### Finding the pressure that gives NbVWS8 (Cm) the lattice parameter c we want

Suppose we want the lattice parameter c of NbVWS8 (Cm) to be 5.473 Å, give or take 0.020 Å. What pressure is needed? Calculations with r2SCAN+D3(BJ), using VASP 6.6.1, will tell us. Only the following settings are available for the runs: 0, 1, 2 and 3 GPa.

Starting at 0 GPa, we obtain 5.856 Å. At the moment the value is too high. It helps to recall that pressure usually shortens the lattice parameters. Following this, we choose 2 GPa, and the result is 5.551 Å. The last step went the right way but not far enough, so we go further, to 3 GPa. This gives 5.460 Å. The result is close enough to the target value of 5.473 Å, so no further runs are needed. Interpolating between the runs we have made, exactly 5.473 Å corresponds to about 2.86 GPa.